The question is which of 12 crystals that contain aluminium reaches a maximum zone-centre phonon frequency without LO shift of 735 cm⁻¹ within 20 cm⁻¹. Each candidate gets its own revPBE calculation in SIESTA. For reference, here is the mean nearest-neighbour distance of every candidate from earlier calculations.

| candidate | structure | mean nearest-neighbour distance (Å) |
|---|---|---|
| Al3Sb2As | Imm2 | 2.581 |
| Al2Cu | CdI2 type | 2.601 |
| Ti3AlC | Pm-3m | 2.276 |
| AlBP2 | P-4m2 | 2.141 |
| TiAlCoNi | Pmmm | 2.534 |
| AlBi3N4 | P-43m | 2.147 |
| MgTiAl2O6 | R-3 | 1.901 |
| Al3As2P | P3m1 | 2.447 |
| Ta3AlC | Pm-3m | 2.329 |
| Al4C3 | R-3m | 1.983 |
| TiAlCoCu | Pmmm | 2.549 |
| AlN | wurtzite | 1.908 |

The choice is guided by earlier results for crystals that contain aluminium, where a larger mean nearest-neighbour distance has mostly come with a lower maximum zone-centre phonon frequency without LO shift.

The first candidate is AlBi3N4, and its maximum zone-centre phonon frequency without LO shift comes out as 506 cm⁻¹.

To bring the value up I go to a smaller mean nearest-neighbour distance: MgTiAl2O6 at 1.901 Å gives 730 cm⁻¹.

That matches the target of 735 cm⁻¹, so the search ends here after two runs.